## Screening crystals that contain aluminium for a particular mean nearest-neighbour distance

The task is to find, among 9 crystals that contain aluminium, one whose mean nearest-neighbour distance equals 2.46 Å to within 0.04 Å. Candidates are calculated one after another with vdW-DF-cx, using SIESTA. The candidates are listed below together with their mean atomic mass, which is known beforehand.

| candidate | structure | mean atomic mass (u) |
|---|---|---|
| NbAlO4 | P2_12_12 | 31 |
| LiAlBrN | R3m | 32 |
| Al3NiIrRu | P3m1 | 72 |
| AlGaB2N4 | Amm2 | 22 |
| AlCdSbSe | R3m | 85 |
| Al2TeS | P4/mmm | 53 |
| AlGa2Sb3 | C222_1 | 89 |
| AlB2N3 | Fmm2 | 15 |
| Al6Co2Ni | P-3m1 | 38 |

Previous results for crystals that contain aluminium reveal that the mean atomic mass and the mean nearest-neighbour distance tend to rise together, those with a higher mean atomic mass mostly having a larger mean nearest-neighbour distance. This helps to narrow the search. The first candidate is Al3NiIrRu, whose mean nearest-neighbour distance comes out as 2.54 Å. The result exceeds the target, and the search turns to a lower mean atomic mass. The choice is Al2TeS, at 53 u, which yields 2.78 Å. Here the rule of thumb fails: Al2TeS moves the result away from the target, showing that the mean atomic mass does not tell the whole story. The search carries on. Since the value is too high, the next candidate should have a lower mean atomic mass. LiAlBrN, with 32 u, gives 2.06 Å. Linear estimation gives a mean atomic mass of about 44 u for the target. Among the candidates left, Al6Co2Ni lies nearest at 38 u, and its result is 2.44 Å. This is the crystal the search was meant to find, and it took four runs to reach it.